# Pressure and the maximum zone-centre phonon frequency without LO shift of CaMg2As2 (P-3m1)

This section asks one question. What pressure gives CaMg2As2 (P-3m1) a maximum zone-centre phonon frequency without LO shift of 284.2 cm⁻¹, within 1.0 cm⁻¹? Runs with PBEsol in VASP settle it. We can compute results at 0, 1, 2, 3 and 4 GPa, and at no other setting.

The search begins at 0 GPa, with a result of 277.7 cm⁻¹. The search started from an extreme setting. That run gave a value that was too low. All remaining settings therefore lie on one side. The next choice was 2 GPa, which gave 290.5 cm⁻¹. The last two runs define a straight line. It meets the target near 1.0 GPa. The nearest setting we can use is 1 GPa, which gives 284.3 cm⁻¹. The value falls within the tolerance. The search took three runs in all.